## Finding the biaxial strain in the (0001) plane that gives GaIn3Se2S2 (P3m1) a chosen volume per atom

Which biaxial strain in the (0001) plane gives GaIn3Se2S2 (P3m1) a volume per atom of 26.8 Å³ within 0.1 Å³? Runs with PBE+D3(BJ) in GPAW 26.7.0 answer this. Of all settings, only -1.5, 0, +1.5 and +3 % can be used for runs.

The first run, at 0 %, gives 26.5 Å³.

+1.5 % comes next, because the value is too low and stretching a crystal usually gives it more volume. It yields 27.0 Å³. Search ended without a match. Results for the adjacent settings 0 % and +1.5 % enclose 26.8 Å³ but are outside tolerance. +1.5 % comes closest with 27.0 Å³, and a straight line between the two crosses the target near +0.9 %.